We search 8 films with (001) faces for a net spin moment per atom of 0.670 μB within 0.040 μB, running r2SCAN in the unnamed plane-wave code for one candidate after another. Before these calculations, all structures had been relaxed with PBEsol.

Previous calculations provide the density of states near the Fermi level of every candidate, as listed below.

| candidate | crystal structure | film | DOS within 0.2 eV of the Fermi level (states/eV per atom) |
|---|---|---|---|
| Fe2Si(001) | I4/mmm | 13.2 Å | 0.725 |
| NbMnSi2(001) | P2_1 | 14.3 Å | 0.507 |
| MnSi(001) | P2_13 | 4.5 Å | 0.436 |
| AlCo3Ru2(001) | – | 12 Å, Al at the surface | 1.002 |
| AlInCo4Cu2(001) | – | 8 Å, In at the surface | 0.620 |
| NbVSe4(001) | P2_1/c | 8.6 Å | 0.394 |
| HfVSe4(001) | P2_1/c | 8.9 Å | 0.378 |
| MnReGe2(001) | P2_1 | 9.6 Å | 0.465 |

Among films with (001) faces, a higher density of states near the Fermi level has mostly gone with a larger net spin moment per atom in earlier results. The search uses this to pick candidates. We start with Fe2Si(001). Its net spin moment per atom comes out as 1.310 μB. Above the target, so the search turns to a lower density of states near the Fermi level. HfVSe4(001), at 0.378 states/eV per atom, yields 0.174 μB. A linear estimate from the last two results points to a density of states near the Fermi level near 0.530 states/eV per atom. The closest remaining candidate is NbMnSi2(001), at 0.507 states/eV per atom, with a result of 0.402 μB. A straight line through the last two results puts the target at a density of states near the Fermi level of about 0.659 states/eV per atom. Of the remaining candidates, AlInCo4Cu2(001) comes nearest (0.620 states/eV per atom) and gives 0.816 μB. No untried candidate has a density of states near the Fermi level between 0.507 states/eV per atom and 0.620 states/eV per atom, which is where the results and the search rule place the wanted crystal. The search therefore stops after four runs. Of all results, the one for AlInCo4Cu2(001) came closest, at 0.816 μB.